The task is to find the thickness of a film with (100) faces at which Rb2S3 (Cmc2_1) has a minimum direct gap of 1.811 eV. A deviation of 0.020 eV is allowed. Each run is a calculation with PBEsol, done in GPAW 26.7.0. The allowed settings are 3.7, 7.4, 11 and 14.7 Å. We cannot run a calculation at any other setting.

Start with 14.7 Å. The calculation returns 1.325 eV. The first run used a setting at one end of the range, and its value is too low. Only settings on one side remain. The next run uses 11 Å. It gives 1.386 eV.

This is closer, but the target is not yet reached. We go further, to 7.4 Å. There we get 1.653 eV. The direction was right. The step was too small. A run at 3.7 Å gives 1.816 eV. The result lies within the tolerance. We are done after four runs.